## Minimum optical phonon frequency among crystals of space group Cc

The question was which of 11 crystals of space group Cc had a minimum optical phonon frequency of 78 cm⁻¹, within 2 cm⁻¹. The minimum optical phonon frequency was calculated for one candidate at a time with PET-OMAD-S in UPET 0.3.1. Earlier calculations had given the volume per atom for each candidate, listed in the table below.

```
candidate    volume per atom (Å³)
Ga2InP3                      21.7
AgHgPS3                      21.0
MgAg2SnTe3S                  29.9
GaInS3                       23.8
In2S3                        25.5
Al2S3                        21.2
SiSe2                        26.8
Mg2VInO6                     11.9
Ga2S3                        21.3
Si3Ge3N8                     11.4
BaSbCl                       35.9
```

In earlier results for crystals of space group Cc, those with a larger volume per atom tended to have a lower minimum optical phonon frequency. Candidates were chosen with this in mind.

1. The calculation for BaSbCl, the starting candidate, gave 25 cm⁻¹.
2. Since the value fell short of the target, the next candidate was GaInS3, with a smaller volume per atom of 23.8 Å³. Its result was 53 cm⁻¹.
3. The straight line through the last two points reached the target at a volume per atom near 13.0 Å³. The next candidate was therefore Mg2VInO6, whose volume per atom is 11.9 Å³. It gave 77 cm⁻¹.

This crystal matched the target of 78 cm⁻¹, and the search was ended after three runs.